At which biaxial strain in the (10-10) plane does the density of ScInN2 (R-3m) reach 6.458 g/cm³, within 0.020 g/cm³? Calculations with PBEsol in Quantum ESPRESSO 7.5 are used to find out. Only the settings -2.4, -1.2, 0, +1.2 and +2.4 % can be computed.

Run one is made at 0 % and gives 6.575 g/cm³.

It is established that stretching a crystal usually lowers its density. With the value so far too high, the search continues at +2.4 %. The result is 6.357 g/cm³.

A linear estimate from the last two results puts the target near +1.3 %. The closest setting available, +1.2 %, gives 6.465 g/cm³.

At +1.2 %, with 6.465 g/cm³, the target of 6.458 g/cm³ is met after three runs.

The following table summarises each run in turn, from first to last.

```
strain (%),density (g/cm³)
0,6.575
2.4,6.357
1.2,6.465
```